# Search over biaxial strain in the (100) plane for a target density of Hf2V2CN3 (C2/m)

Runs with r2SCAN in the unnamed plane-wave code were carried out on Hf2V2CN3 (C2/m) to find the biaxial strain in the (100) plane that gives a density of 10.071 g/cm³, within 0.020 g/cm³. Calculations can be carried out only at the following settings: 0, +1, +2 and +3 %.

A first run was made at 0 %, giving 10.210 g/cm³. The result so far is too high. Given that stretching a crystal usually lowers its density, the appropriate next setting is +2 %, and the value obtained with it is 9.939 g/cm³. Drawing a straight line through the last two results gives about +1.0 % for the target. At +1 %, the nearest setting available, 10.074 g/cm³ was found. The value is accepted, since it falls within the tolerance of the target. The search ends after three runs.

For reference, the runs are tabulated below in the sequence in which they were performed.

\begin{tabular}{lr}
\hline
strain (\%) & density (g/cm³) \\
\hline
0 & 10.210 \\
2 & 9.939 \\
1 & 10.074 \\
\hline
\end{tabular}